### Setting strain along [1-100] under uniaxial stress so that SiGe3O8 (R-3) has the wanted minimum direct gap

This search concerns SiGe3O8 (R-3): which strain along [1-100] under uniaxial stress gives a minimum direct gap of 1.612 eV, within 0.001 eV? Each run is a PBEsol calculation in GPAW. We can only run the calculations at -1.6, -0.8, 0, +0.8 and +1.6 %.

At +1.6 %, the first result is 1.469 eV.

The value from the first run, made at the extreme setting, is too low. With only one direction left, we take +0.8 % next. The result is 1.538 eV.

The linear estimate from the last two runs puts the target near -0.06 %. We run at 0 %, the closest setting available, and get 1.606 eV.

Right direction, but still short. Going on to -0.8 % gives 1.610 eV.

The step helped but was too small. A run further along, at -1.6 %, gives 1.612 eV.

That is within the tolerance, and the search ends after five runs.